We want the effective hole mass of HfGeO4 (Cmmm) to equal 1.68 mₑ, within 0.01 mₑ. The setting we vary is the biaxial strain in the (001) plane. Each run is an LAK calculation in VASP 6.6.1. Keep in mind that only a few settings are available. They are -1, 0, +1 and +2 %.

First we try 0 %. We obtain 1.70 mₑ. We are too high. A single run cannot show the right direction. The second run, at +2 %, gives 1.83 mₑ. The direction was wrong. We switch to −1 %, on the other side. This yields 1.68 mₑ. That is what we wanted. The target of 1.68 mₑ is reached within the tolerance, and the search ends after three runs.